The question addressed here is at which pressure the volume per atom of CaTi2PbSO5 (Amm2) reaches 13.9 Å³, within 0.1 Å³, and calculations with the unnamed code at the r2SCAN+rVV10 level are used to answer it. It should be kept in mind that the available settings are limited to 0, 2.5, 5 and 10 GPa.

Starting at 0 GPa, one obtains 14.6 Å³.

The result so far was too high, and since pressure lowers the volume per atom, the next run used 2.5 GPa, which gave 14.2 Å³.

A straight line through the last two runs reaches the target at about 4.4 GPa, and the nearest available setting, 5 GPa, gives 13.9 Å³.

The result is therefore close enough to the target, and the search concluded after three runs.

All of the runs mentioned in this section appear in the table below, listed in the order they were performed.

| pressure (GPa) | volume per atom (Å³) |
|---|---|
| 0 | 14.6 |
| 2.5 | 14.2 |
| 5 | 13.9 |